For MnNi2Sn (Heusler), the question is which biaxial strain in the (111) plane gives a maximum atomic spin moment of 3.402 μB within 0.004 μB. Each run is a PBEsol calculation in GPAW. The answer is limited to the computed settings, which are -1.6, -0.8, 0, +0.8 and +1.6 %.

First run: 0 %, giving 3.356 μB.
This is too low, and one run does not show which way to go, so a second run is made at +0.8 %. It gives 3.380 μB.
A linear estimate through the last two points gives about +1.53 %, so the next run is at +1.6 %. It yields 3.404 μB.
This value is close enough to 3.402 μB, so no further runs are needed. Total: three runs.

The table that follows lists each run described above, in order.

| strain (%) | max. spin moment of an atom (μB) |
|---|---|
| 0 | 3.356 |
| 0.8 | 3.380 |
| 1.6 | 3.404 |